The question here is which biaxial strain in the (010) plane brings the mean nearest-neighbour distance of In5As3P2 (Imm2) to 2.619 Å, with a tolerance of 0.001 Å. The runs were done with PET-OMat-S in UPET. Only the settings -0.75, 0, +0.75 and +1.5 % are available for runs.

Starting at −0.75 %, we get 2.611 Å. Our value is too low. It is known that stretching a crystal usually moves its atoms apart. Following that, we try +0.75 % and obtain 2.626 Å.

A straight line through the last two runs reaches the target at about +0.05 %. The nearest available setting is 0 %, which gives 2.619 Å. This meets the target of 2.619 Å within the tolerance, so no further runs are needed. In total the search took three runs.